Target band gap for InAlN2 (P-4m2) and the pressure that gets there

For InAlN2 (P-4m2), at which pressure does the band gap come to 1.154 eV within 0.008 eV? This is settled by PBEsol calculations in FLEUR. Runs can only be done at 0, 1.5, 3 and 6 GPa. Nothing in between is available.

The first run, at 0 GPa, gives 1.130 eV. As the opening run used the end-most setting and the result was too low, the search can only go one way from here. 3 GPa gave 1.204 eV.

A straight line through the last two runs reaches the target at about 1.0 GPa. The nearest setting available is 1.5 GPa, which gives 1.168 eV. Search ends without a match. The target of 1.154 eV falls between the results for 0 GPa and 1.5 GPa, adjacent settings, and both miss by more than the tolerance. Best available: 1.5 GPa, giving 1.168 eV. Linear interpolation puts the target at roughly 0.9 GPa.

For the record, every run described above, oldest first:

```
pressure (GPa),band gap (eV)
0,1.130
3,1.204
1.5,1.168
```